So for GaFe4Os2Sn (Amm2), we're looking for the biaxial strain in the (010) plane where the in-plane stress comes out at -7.4 GPa, within 0.7 GPa. The runs are PBEsol, done in VASP. Runs are possible at -2.4, -1.2, +1.2 and +2.4 %. That's the full list.

We start at +2.4 %. That gives 7.5 GPa. The last value was too high. We know more stretching needs more tensile stress. That tells us the side to search. +1.2 % is next, and it gives 3.8 GPa. Put a straight line through those two points. The target sits at roughly -2.4 %. We run -2.4 %, the nearest setting, and get -7.2 GPa. That is inside the tolerance. We end the search after three runs.